Which pressure brings the lattice parameter c of AlGaB2N4 (P3m1) to 12.9808 Å, within 0.0600 Å? Calculations with PBE+D3(BJ), done in VASP 6.6.1, settle this. The choice of setting is limited to 0, 2, 4 and 8 GPa.

At 0 GPa, the first run gives 13.7474 Å. Result so far: too high. From physics, pressure usually shortens the lattice parameters. The search therefore continues with 2 GPa, which gives 13.2683 Å. A linear estimate from the last two runs gives about 3.2 GPa. The run is made at 4 GPa, the nearest setting. Result: 12.9594 Å. The result is close enough to the target. No further run is needed.